Goal: a band gap of 2.2 eV, within 0.2 eV. Candidates: 14 crystals that contain germanium. Method: PBEsol0 in VASP 6.6.1, one candidate per run. Relaxation of the structures was done earlier, with PBE. The candidates and their known mean atomic mass are listed here.

| candidate | mean atomic mass (u) |
|---|---|
| CsGeBr3 (cubic perovskite) | 89.05 |
| Si2GeSnO8 (P1) | 31.29 |
| GeSn4Te4S (R3m) | 108.99 |
| GeSnPb2Cl8 (P2/m) | 74.11 |
| SiGeO4 (P2_1/c) | 27.45 |
| Zr2GeSnO8 (I-42m) | 41.81 |
| Si2GeO6 (C2) | 24.98 |
| Ge2SnO6 (C222) | 40.00 |
| HfGeSn2O8 (P2/m) | 51.38 |
| Hf2GeN4 (Pm) | 69.38 |
| Ti2GeO6 (C2) | 29.37 |
| HfTi2GeO8 (P2/m) | 39.57 |
| Li8SiGeO8 (Amm2) | 15.79 |
| Zr3GeO8 (I-42m) | 39.52 |

Earlier results for crystals that contain germanium help here. In these, the band gap is mostly smaller when the mean atomic mass is higher.

1. We begin with HfGeSn2O8 and get 3.6 eV.
2. The value is too high. A higher mean atomic mass should help, so we try GeSnPb2Cl8 (74.11 u). It gives 4.1 eV.
3. This is further from the target, not closer. So the mean atomic mass is not the only factor. We go on with the search after GeSnPb2Cl8. Since the value is too high, we look for a higher mean atomic mass. GeSn4Te4S has 108.99 u. It gives 0.9 eV.
4. Draw a straight line through the last two results. It meets the target at a mean atomic mass of about 94.82 u. So we try CsGeBr3, whose mean atomic mass is 89.05 u. It gives 2.1 eV.

This meets the target. CsGeBr3 has 2.1 eV.